Calculations with PBE+D3(BJ), performed in VASP 6.6.1, are used to find the strain along [11-20] under uniaxial stress at which TaWSe2S2 (P-6m2) has a volume per atom of 19.50 Å³, allowing a deviation of 0.01 Å³. Calculations are available only at the settings -0.8, 0, +0.8 and +1.6 %.

The search begins at 0 %, where the result is 19.32 Å³. It is established that stretching a crystal usually gives it more volume. Since the value so far is too low, the search moved to +1.6 %, where the calculation gave 19.50 Å³. This is close enough to the target of 19.50 Å³, and the search stops.